The question here is which of 10 crystals of two elements has a minimum direct gap of 3.94 eV, within 0.20 eV. I calculated the minimum direct gap for one candidate at a time with G0W0@PBEsol in VASP. The crystal structures were relaxed beforehand with a different method, r2SCAN.

Below, each candidate is listed with its mean atomic mass, which is already known.

```
candidate    structure  mean atomic mass (u)
Mg3Sb2           P-3m1                    63
Cs3Sb            Fm-3m                   130
MgSe         rock salt                    52
TiO2          I4_1/amd                    27
SrO          rock salt                    52
HgTe            P3_121                   164
PbSe         rock salt                   143
Al2O3             Cmcm                    20
SiGe       zinc blende                    50
YN           rock salt                    51
```

For crystals of two elements, earlier results indicate that the minimum direct gap is mostly smaller where the mean atomic mass is higher. I chose the candidates accordingly.

I began with Cs3Sb, which gave 1.65 eV.

This is too low, so I turned to a crystal with a lower mean atomic mass: Mg3Sb2, whose mean atomic mass is 63 u. It gave 1.65 eV.

The value was too low. Al2O3 has a lower mean atomic mass (20 u) and gave 7.16 eV.

A straight line through the last two results put the target at a mean atomic mass of about 45 u. Of the remaining candidates, SiGe came nearest (50 u) and gave 2.52 eV.

With the result too low, a lower mean atomic mass was called for, and TiO2 (27 u) came next, giving 4.04 eV.

Its value matches the target of 3.94 eV within the tolerance, so this is the crystal I was looking for.